Task: among 13 crystals that contain phosphorus, locate one whose shear modulus lies within 3.0 GPa of 84.5 GPa. Each candidate gets its own PET-OMat-S calculation in UPET. The formation energies of the candidates come from earlier calculations and are listed below.

```
candidate	structure	formation energy (eV/atom)
Na2PbPN	P4/mmm	0.2832
Co2P	antifluorite	-0.5924
Al3PN2	Imm2	-0.9868
Ca3Zn6BiAs3P2	P31m	-0.5825
In2B2SbP3	Fmm2	0.1333
AlGa2P2N	P3m1	-0.3730
Al2Ga3SbAs3P	Cm	-0.3299
Al4B4P3N5	Pm	-0.5115
Al5SbAs3P	Cm	-0.4216
Al2Ga3As4P	Cm	-0.4076
Al5AsP3N	Cm	-0.6216
AlGa2In2As2P3	Cm	-0.3373
Nb2V2Si4As3P	I4mm	-0.5144
```

Earlier results for crystals that contain phosphorus show that those with a higher formation energy mostly have a lower shear modulus. This guides the choice of candidates.

1. Al2Ga3SbAs3P goes first, with a shear modulus of 37.5 GPa.
2. The result lies below the target. Next is Al5AsP3N, whose formation energy is lower (-0.6216 eV/atom), and it yields 47.7 GPa.
3. We need a higher value and turn to Al3PN2, with a lower formation energy of -0.9868 eV/atom. It returns 82.7 GPa.

This crystal fits 84.5 GPa, so the search closes after three runs.